We are given 10 crystals that contain nitrogen and wish to find one whose density lies within 0.30 g/cm³ of 4.90 g/cm³. The density is computed for a single candidate at a time, with SevenNet-l3i5 in SevenNet. For every candidate the mean atomic mass is known beforehand, as listed here.

```json
[
  {"candidate": "ScAl2InN4", "structure": "Cmmm", "mean atomic mass (u)": 33.7},
  {"candidate": "Hf5CN4", "structure": "R-3m", "mean atomic mass (u)": 96.0},
  {"candidate": "Al2PN", "structure": "R3m", "mean atomic mass (u)": 24.7},
  {"candidate": "TaNbN2", "structure": "Pmmn", "mean atomic mass (u)": 75.5},
  {"candidate": "VMoN2", "structure": "P-6m2", "mean atomic mass (u)": 43.7},
  {"candidate": "ZnSnN2", "structure": "Pna2_1", "mean atomic mass (u)": 53.0},
  {"candidate": "Sc3Ti2N3O4", "structure": "Immm", "mean atomic mass (u)": 28.1},
  {"candidate": "Al3InN4", "structure": "Pmn2_1", "mean atomic mass (u)": 31.5},
  {"candidate": "Ti3GaN2", "structure": "P6_3/mmc", "mean atomic mass (u)": 40.2},
  {"candidate": "Ti3VCN3", "structure": "P4mm", "mean atomic mass (u)": 31.1}
]
```

For crystals that contain nitrogen, earlier results indicate that the density is mostly higher where the mean atomic mass is higher. We let this steer the search.

Take VMoN2 first. Its calculated density is 7.79 g/cm³.

The result is above the target. The next candidate should have a lower mean atomic mass, and Al2PN, at 24.7 u, gives 2.78 g/cm³.

Drawing a straight line through the two most recent results, we expect the target near a mean atomic mass of 32.7 u. The closest remaining candidate is ScAl2InN4, at 33.7 u, which yields 5.29 g/cm³.

A linear estimate from the last two results points to a mean atomic mass of roughly 32.3 u. Among those not yet tried, Al3InN4 lies nearest with 31.5 u, and we obtain 4.42 g/cm³.

After four runs, the position is as follows. The search rule and the values already obtained place the wanted mean atomic mass between 31.5 u and 33.7 u, yet no remaining candidate lies within those limits. The nearest we came was ScAl2InN4, with 5.29 g/cm³.